### A search over strain along [111] under uniaxial stress for a target density in ZnO (zinc blende)

We want to find the strain along [111] under uniaxial stress at which ZnO (zinc blende) has a density of 5.930 g/cm³, to within 0.005 g/cm³. The calculations are done with PBEsol+D3(BJ) in SIESTA. The runs can only be carried out at the following settings: -4.5, -3, -1.5 and 0 %.

Run 1 is made at 0 %. Result: 5.825 g/cm³. Known from physics: stretching a crystal usually lowers its density. With the current value too low, the search moves to -3 % and obtains 5.880 g/cm³.

A straight line through the two latest points gives about -5.7 %. We run the nearest available setting, -4.5 %, and get 5.929 g/cm³. The result is within the tolerance, which completes the search. In total we made three runs.